**Setting the lattice parameter c of PbAs2O6 (P-31m) by adjusting the share of As replaced by Sb**

Using SevenNet-l3i5 in SevenNet, we look for the share of As replaced by Sb that brings the lattice parameter c of PbAs2O6 (P-31m) to 5.542 Å, within 0.004 Å. Any answer must be taken from the settings that can actually be run, which are 0, 25, 50, 75 and 100 %.

The search begins with a run at 75 %, giving 5.495 Å. That is too low, and a single run does not show which way to go, so a second run is made at 50 %. It gives 5.503 Å. The direction was right but the step too short. A run further on, at 25 %, gives 5.543 Å. That is close enough to the target of 5.542 Å, and the search stops after three runs. If we interpolate between the runs, exactly 5.542 Å corresponds to about 25.6 %.

The table below lists every run described above, in the order they were carried out.

| share replaced (%) | c (Å) |
|---|---|
| 75 | 5.495 |
| 50 | 5.503 |
| 25 | 5.543 |